### Screening crystals that contain zinc for a target formation energy

The aim is to find, among 14 crystals that contain zinc, a crystal whose formation energy is within 0.06 eV/atom of -2.06 eV/atom. Each candidate is calculated in turn with PBE in GPAW. Previously calculated mean nearest-neighbour distances of the candidates are given in the table below.

| candidate | structure | mean nearest-neighbour distance (Å) |
|---|---|---|
| Mg2ZnCdO4 | P4mm | 2.111 |
| Zn2GeSnO6 | R3 | 1.967 |
| MnZnO2 | I4_1/amd | 2.175 |
| ZnSiO3 | R-3 | 1.839 |
| Y2ZnSe4 | spinel | 2.621 |
| Zn3TeO2 | Imm2 | 2.123 |
| ZnPb2Se3 | Immm | 2.823 |
| MgZn2CdTe4 | Pm | 2.715 |
| ZrHfZn2 | P4mm | 2.820 |
| ZnSiS3 | R3c | 2.297 |
| ZnCd3O4 | P-43m | 2.089 |
| SrZn2Si2 | Imm2 | 2.673 |
| Zn2As2O7 | C2/m | 1.777 |
| Zn2Hg2Te3Se | Pm | 2.663 |

Among crystals that contain zinc, a larger mean nearest-neighbour distance has mostly gone with a higher formation energy in earlier results. The choice is guided by this.

MgZn2CdTe4 comes first and gives -0.55 eV/atom. Since the result is too high, we turn to a smaller mean nearest-neighbour distance and take ZnSiO3 (1.839 Å). It gives -2.07 eV/atom. This result is within tolerance of the target, so this is the crystal sought.